The question is at which biaxial strain in the (100) plane the in-plane stress of VInP2Cl2 (Pm) reaches -0.42 GPa, within 0.05 GPa. This can be answered with calculations using rev-vdW-DF2 in VASP 6.6.1. Of all the settings one might want, only -1, -0.5, +0.5 and +1 % can actually be computed.

The first calculation is at +0.5 % and yields 0.26 GPa. Here it helps to recall that more stretching needs more tensile stress. The value is currently too high, so the next run uses -1 % and gives -0.53 GPa. Going between -1 % and +0.5 %, where the target must lie, the run at -0.5 % gives -0.26 GPa. The neighbouring settings -1 % and -0.5 % give results on either side of -0.42 GPa, but both miss the tolerance, and there is nothing in between to try. The better of the two is -1 %, with -0.53 GPa. Linear interpolation between them suggests the target would be reached at about -0.80 %.